The aim was to find the share of Sb replaced by As at which the density of MgAgSb (half-Heusler) came to 5.777 g/cm³, within 0.020 g/cm³. The runs used PET-OMAD-S in UPET. Only a fixed set of settings was available for the simulations: 0, 25, 50, 75 and 100 %.

The search began at 50 %, which gave 6.012 g/cm³. The first value was too high. Without knowing which way to move, we ran a second calculation at 0 %, which gave 6.229 g/cm³. The change was in the wrong direction, so 75 % was tried next and gave 5.891 g/cm³. That step went the right way but not far enough, so the next run was at 100 %, further on. It gave 5.776 g/cm³. That settled it. The result lay within the tolerance, and four runs had been enough.

Each run mentioned above is listed here in the order in which it was done.

```
share replaced (%),density (g/cm³)
50,6.012
0,6.229
75,5.891
100,5.776
```